The question is which of 12 elemental crystals has an entropy at 298 K of 34.40 J/(K·mol of atoms), within 1.00 J/(K·mol of atoms). The entropy at 298 K is calculated for one candidate at a time with PET-OMAD-S in UPET 0.3.1.

The mean nearest-neighbour distance of each candidate is known from earlier calculations and is listed below.

| candidate | mean nearest-neighbour distance (Å) |
|---|---|
| Y (hcp) | 3.480 |
| Te (P3_121) | 2.945 |
| Si (diamond) | 2.353 |
| C (P6_3/mmc) | 1.535 |
| Ge (diamond) | 2.456 |
| Ru (fcc) | 2.664 |
| W (bcc) | 2.732 |
| Lu (hcp) | 3.353 |
| Pb (hcp) | 3.474 |
| Sn (diamond) | 2.827 |
| Ta (bcc) | 2.842 |
| Rh (R-3m) | 2.664 |

Among elemental crystals, earlier results indicate that a larger mean nearest-neighbour distance mostly goes with a higher entropy at 298 K. The search uses this as a guide. The first candidate is C, with a calculated entropy at 298 K of 2.59 J/(K·mol of atoms). Because the result lies below the target, the choice falls on a crystal with a larger mean nearest-neighbour distance, namely Ru (2.664 Å). The calculated value is 30.31 J/(K·mol of atoms). On a linear estimate from the last two results, the target corresponds to a mean nearest-neighbour distance of about 2.831 Å. The nearest remaining candidate is Sn, with 2.827 Å. It gives 45.04 J/(K·mol of atoms). Joining the last two results by a straight line places the target near a mean nearest-neighbour distance of 2.709 Å. Among the candidates left, W (2.732 Å) is the closest, and its calculation yields 33.81 J/(K·mol of atoms). The crystal thus meets the target of 34.40 J/(K·mol of atoms), and the search concludes.